## Choosing the strain along [100] under uniaxial stress for a target mean nearest-neighbour distance in MgZnO2 (C2/m)

We want to know at what strain along [100] under uniaxial stress the mean nearest-neighbour distance of MgZnO2 (C2/m) comes to 2.1204 Å, give or take 0.0006 Å. To find out, we run MACE-MPA-0 in MACE 0.3.16. You can pick from -3.6, -2.4, -1.2 and 0 %, and no other settings are possible for the runs.

At 0 %, our first calculation gives 2.1316 Å.

A value that is too high has to be corrected, and because stretching a crystal usually moves its atoms apart, the correction means going to -2.4 %. That run gives 2.1253 Å.

A straight line through the last two runs reaches the target at about -4.3 %. The nearest setting available is -3.6 %, which gives 2.1200 Å.

The result lies within the tolerance, which completes the search.